# Matching a wanted shear modulus within crystals of space group Cm that contain phosphorus

Which of 13 crystals of space group Cm that contain phosphorus has a shear modulus of 39 GPa, within 3 GPa? The shear modulus is computed one candidate at a time with PET-OMAD-S in UPET 0.3.1. Earlier calculations give the formation energy of each candidate:

| candidate | formation energy (eV/atom) |
|---|---|
| Ga2In4As3P3 | -0.23 |
| AlIn5As3P3 | -0.24 |
| TaNbMo4P6 | -0.85 |
| Al4AsP3 | -0.53 |
| AlIn4As3P2 | -0.25 |
| Al2Ga3InP6 | -0.41 |
| B4Sb2AsP | 0.13 |
| AlGaIn4AsP5 | -0.27 |
| GaIn4Sb2P3 | -0.13 |
| Cd2Sn2AsP3 | -0.06 |
| Al5In3Sb2As2P4 | -0.27 |
| Al2InAsP2 | -0.41 |
| Ga4In2As3P3 | -0.28 |

Among crystals of space group Cm that contain phosphorus, those with a higher formation energy have mostly had a lower shear modulus in earlier results. That guides which candidate to try.

1. AlGaIn4AsP5 goes first and gives a shear modulus of 33 GPa.
2. Too low. A lower formation energy should help, so the next candidate is Ga4In2As3P3, with a formation energy of -0.28 eV/atom. It gives 35 GPa.
3. Fell short. Next, Al2Ga3InP6, whose formation energy is lower at -0.41 eV/atom, gives 40 GPa.

It matches 39 GPa, which ends the search after three runs.